Which of 13 single layers has an effective hole mass of 0.341 mₑ, within 0.050 mₑ? The effective hole mass is calculated with r2SCAN in VASP, one candidate at a time. Before these calculations, all structures had been relaxed with r2SCAN+rVV10.

For each candidate, the band gap from earlier calculations is given in the table.

<table>
<tr><th>candidate</th><th>band gap (eV)</th></tr>
<tr><td>CrClO</td><td>1.550</td></tr>
<tr><td>Tl2O</td><td>1.186</td></tr>
<tr><td>BN</td><td>5.234</td></tr>
<tr><td>SnBiSbTe4</td><td>0.876</td></tr>
<tr><td>GeSnS3</td><td>2.241</td></tr>
<tr><td>CrCl3</td><td>2.532</td></tr>
<tr><td>MoTeSe</td><td>1.379</td></tr>
<tr><td>NiH2O2</td><td>1.847</td></tr>
<tr><td>WMoTe4</td><td>1.170</td></tr>
<tr><td>WMoO6</td><td>1.537</td></tr>
<tr><td>Ge2Sb4Te5Se3</td><td>0.763</td></tr>
<tr><td>GeSnSb4Te8</td><td>0.621</td></tr>
<tr><td>MoTe4Br</td><td>1.263</td></tr>
</table>

For single layers, earlier results indicate that the effective hole mass is mostly larger where the band gap is larger. The choice of candidates follows this.

For the first candidate, CrClO, the effective hole mass comes out as 0.862 mₑ. This is too high, so a crystal with a smaller band gap is next: Ge2Sb4Te5Se3, with a band gap of 0.763 eV. It gives 0.351 mₑ. This crystal meets the target of 0.341 mₑ within the tolerance, and the search stops.